Which strain along [001] under uniaxial stress gives LiBeP (P4/nmm) an isotopically pure lattice thermal conductivity at 300 K of 9.8 W/(m K)? The tolerance is 0.1 W/(m K). Runs with PBEsol in VASP 6.6.1 settle this. Runs are available only at the following settings: -0.75, 0, +0.75 and +1.5 %.

The first run, at 0 %, gives 10.3 W/(m K). The result is too high. A second point is needed to find the direction. At +0.75 % the value is 9.8 W/(m K). This value counts as a match for the target of 9.8 W/(m K). The search ends here.